The task is to pick, from 12 crystals that contain magnesium, a crystal whose transverse speed of sound is 1.55 km/s, give or take 0.06 km/s. Each candidate is calculated in turn with MACE-MPA-0+D3(BJ), using MACE 0.3.16. Before we begin, it helps to look at the volume per atom of each candidate. The values come from earlier calculations and are shown below.

| candidate | structure | volume per atom (Å³) |
|---|---|---|
| MgSe | wurtzite | 26.1 |
| MgZnCdS3 | P3m1 | 22.3 |
| MgZn4CdO6 | Cm | 12.8 |
| MgSc4HfIn2O12 | C2 | 14.2 |
| MgZnCd2Te4 | Cm | 33.0 |
| Mg2SiGeO6 | Cm | 9.7 |
| Mg6SiGeSn | Imm2 | 22.0 |
| Mg2Zn3CdO6 | Cm | 12.7 |
| Mg2ZnCdO4 | Amm2 | 13.6 |
| SrMgFeH6 | F-43m | 8.9 |
| Mg2Si | antifluorite | 20.3 |
| Mg2Zn4GaIn3O12 | Pm | 12.6 |

When we choose among the candidates, a pattern from earlier results helps. In crystals that contain magnesium, those with a larger volume per atom mostly have a lower transverse speed of sound.

1. We start with Mg2Zn3CdO6, whose transverse speed of sound comes out as 2.63 km/s.
2. To bring the value down, a crystal with a larger volume per atom is needed. MgZnCdS3, with a volume per atom of 22.3 Å³, gives 2.25 km/s.
3. Since the value exceeds the target, the next candidate should have a larger volume per atom. The calculation for MgZnCd2Te4, whose volume per atom is 33.0 Å³, gives 1.55 km/s.

Because this result is within the tolerance, this crystal is the one we were looking for.